The density of La (bcc) as a function of pressure

Calculations with r2SCAN, run in GPAW, were set up to find the pressure at which the density of La (bcc) reached 6.2 g/cm³, give or take 0.1 g/cm³. Only a fixed set of settings was available for the simulations: 0, 1, 2 and 4 GPa.

Starting at 0 GPa, the calculation returned 6.0 g/cm³. With the current value too low, the search drew on a basic fact: pressure raises the density. Following it, the next run was made at 1 GPa and gave 6.2 g/cm³. That settled it. The result lay within the tolerance, and two runs had been enough.